The aim is to find, among 15 crystals that contain bromine, one with a minimum direct gap of 2.46 eV within 0.20 eV. Candidates are calculated one by one using PBE in VASP.

Values of formation energy from earlier calculations are available for all candidates:

| candidate | structure | formation energy (eV/atom) |
|---|---|---|
| Cs2CuAsBr6 | Fm-3m | -1.05 |
| Mg2AsBr | R3m | -0.76 |
| Na2BrF | Pmmn | -2.09 |
| CsTlBrF | P4mm | -1.77 |
| Li2AgBr3 | C2/m | -1.19 |
| Cs2Sr2Br3Cl3 | P-4m2 | -2.20 |
| Rb2BrCl | P4/mmm | -1.84 |
| Cu3Ag2BrCl4 | R3m | -0.40 |
| RbAgIBr | R3m | -0.99 |
| Rb2SnI3Br3 | Fmm2 | -1.14 |
| Na4BrCl3 | I4/mmm | -1.78 |
| In2BrCl | P4/mmm | -0.75 |
| CuAgIBr | R3m | -0.34 |
| ZnTl2Br4 | P2_1 | -0.99 |
| Rb2CaSnBr6 | P4/mmm | -1.64 |

For crystals that contain bromine, earlier calculations indicate that a smaller minimum direct gap mostly accompanies a higher formation energy. The candidates are ranked accordingly.

The calculation for Cs2CuAsBr6, the first candidate, yields a minimum direct gap of 1.16 eV. The result lies below the target. We therefore move to a lower formation energy and try CsTlBrF (-1.77 eV/atom), which gives 2.78 eV. The last two results, joined by a straight line, indicate a formation energy of around -1.63 eV/atom. The closest candidate still available is Rb2CaSnBr6 (-1.64 eV/atom). Its result is 1.29 eV. After three runs, the workflow stops without finding a suitable crystal. The rule that guided the search, taken together with the values obtained, places the required formation energy between -1.77 eV/atom and -1.64 eV/atom. No untried candidate lies within that interval. The nearest value came from CsTlBrF, with 2.78 eV.